Calculations with PET-OMAD-S in UPET were used to determine at which biaxial strain in its plane the minimum optical phonon frequency of ReMoS4 (single layer) came to 96.0 cm⁻¹, within 0.6 cm⁻¹. Runs could be performed only at -1.6, -0.8, 0, +0.8 and +1.6 %.

The first value obtained, at -1.6 %, was 108.1 cm⁻¹. At the outermost setting the value was too high. This left the settings on one side only, and of these 0 % was taken next. It gave 101.7 cm⁻¹. Drawing a straight line through the last two results placed the target near +1.43 %. The closest setting available was +1.6 %, and it gave 96.3 cm⁻¹. The search was therefore finished, having reached 96.0 cm⁻¹ within the tolerance.